We run UPET with PET-MAD-S 1.6 on InCu2Ag (F-43m) and change the pressure until the volume per atom lands on 14.70 Å³, within 0.05 Å³. We can only run calculations at 0, 2, 4, 6 and 8 GPa, so those are the settings we have to work with.

Running first at 4 GPa, we get 14.89 Å³. Right now we are too high. Here the physics helps: pressure lowers the volume per atom. That points us to 8 GPa, which gives 14.46 Å³. A straight line through the last two runs hits the target at about 5.8 GPa. The nearest setting we can use is 6 GPa, and it gives 14.67 Å³. This one lands close enough to 14.70 Å³, inside the tolerance, and the search ends.